At what pressure is the Debye temperature of NbAlRu2 (Heusler) equal to 510.1 K, within 2.0 K? We answer with PET-OMAD-S runs in UPET. The search is restricted to 0, 3, 6, 9 and 12 GPa, since no other settings can be run.

Run 1, at 0 GPa, gives 500.8 K.

An end setting was used first and its value is too low. Only one side is left to search, and 6 GPa comes next, with 516.5 K.

Drawing a straight line through the last two points puts the target near 3.6 GPa. We run the nearest setting, 3 GPa, and get 508.8 K.

This is within the tolerance, and the search stops here, after three runs.